### Locating the share of Co replaced by Ir at which Co4C (Pm-3m) reaches a set density

The aim is to find the share of Co replaced by Ir at which Co4C (Pm-3m) has a density of 7.97 g/cm³, to within 0.60 g/cm³. Calculations use PET-OMat-S in UPET 0.3.1. We can run the calculation at 0, 25, 50, 75 and 100 %, but not at any other setting.

Starting from 75 %, the calculation returns 17.03 g/cm³. The first value is too high, and one point gives no direction. The run at 25 % returns 11.73 g/cm³. Going further in the same direction, the run at 0 % gives 8.03 g/cm³. With this, the target is met and the search is complete.